### Which of the crystals that contain lead has the wanted minimum direct gap

The minimum direct gap is to be 2.31 eV, within 0.10 eV, for one of 8 crystals that contain lead. Candidates are calculated singly with HSE06, using VASP. The crystal structures had previously been relaxed with r2SCAN.

The candidates are listed below with their mean atomic mass, which is known beforehand.

| candidate | mean atomic mass (u) |
|---|---|
| CaZrTiPbO6 (F-43m) | 48 |
| SnPb2Se3 (I4/mmm) | 128 |
| Ta2Pb3O8 (C2) | 85 |
| Pb2Sb2Te3S2 (Cm) | 123 |
| HfPbO3 (Amm2) | 87 |
| Ca2Pb (antifluorite) | 96 |
| Pb3TeSe2 (P2/m) | 151 |
| CsPbI3 (Cmcm) | 144 |

Earlier results suggest that, for crystals that contain lead, a higher mean atomic mass usually comes with a smaller minimum direct gap, so we choose accordingly.

1. Starting with Ta2Pb3O8, the calculated minimum direct gap is 4.31 eV.
2. The result is too high, so a crystal with a higher mean atomic mass comes next: SnPb2Se3, with a mean atomic mass of 128 u. It gives 0.31 eV.
3. The linear estimate for the mean atomic mass is about 106 u. The nearest candidate left is Ca2Pb (96 u), giving 1.17 eV.
4. Too low. We therefore take HfPbO3, whose mean atomic mass is lower (87 u), and obtain 3.95 eV.

After four runs, the search ends without a match. The results and the guiding rule place the wanted mean atomic mass between 87 u and 96 u, but no remaining candidate lies within these bounds. Closest was Ca2Pb, with 1.17 eV.